Target: a volume per atom of 13.5 Å³ for YN (rock salt), within 0.1 Å³. Variable: share of Y replaced by Lu. Method: PBE in VASP. Only the following settings are available: 0, 25, 50 and 100 %.

First run: 0 %, giving 14.7 Å³. The first run used a setting at one end of the range. Its result was too high. Only settings on one side remain. The next run uses 25 % and gives 14.4 Å³. The last step went the right way but not far enough. The next run is at 50 %, further on. It gives 14.1 Å³. Draw a straight line through the last two results. It meets the target at roughly 100 %. Next run: 100 %, giving 13.4 Å³. That meets the tolerance, and the search stops after four runs.

The following table gives each run in the order it was made.

```json
[
  {"share replaced (%)": 0, "volume per atom (Å³)": 14.7},
  {"share replaced (%)": 25, "volume per atom (Å³)": 14.4},
  {"share replaced (%)": 50, "volume per atom (Å³)": 14.1},
  {"share replaced (%)": 100, "volume per atom (Å³)": 13.4}
]
```